# TaWMo2C4 (P3m1): setting lattice parameter c by pressure

Goal: find the pressure at which the lattice parameter c of TaWMo2C4 (P3m1) reaches 11.2892 Å, within 0.0020 Å. Calculations with PBEsol in GPAW. Runs are possible only at 0, 1.5, 3 and 4.5 GPa.

The first calculation, at 0 GPa, returns 11.3132 Å. Current result: too high. Because pressure usually shortens the lattice parameters, 1.5 GPa is the setting to try next. The run gives 11.3008 Å. Straight-line estimate: 2.9 GPa. Next run at 3 GPa, the nearest available, returns 11.2886 Å. This is within tolerance of the target, so the search ends.